Finding the share of Ga replaced by Al that gives LiGaO2 (P4/mmm) a target shear modulus

Which share of Ga replaced by Al brings the shear modulus of LiGaO2 (P4/mmm) to 163.28 GPa, within 2.00 GPa? The answer is sought with PBEsol in VASP. Calculations are available only at the following settings: 0, 33.3, 66.7 and 100 %.

We start at 33.3 % and obtain 131.55 GPa. The result falls short of the target. A second run at 66.7 %, needed to find the direction, yields 145.94 GPa. The last step did not go far enough. At 100 % the result is 163.34 GPa. After three runs, the setting 100 % gives 163.34 GPa and meets the target of 163.28 GPa. Exactly 163.28 GPa would follow at about 99.9 %, interpolated between the runs.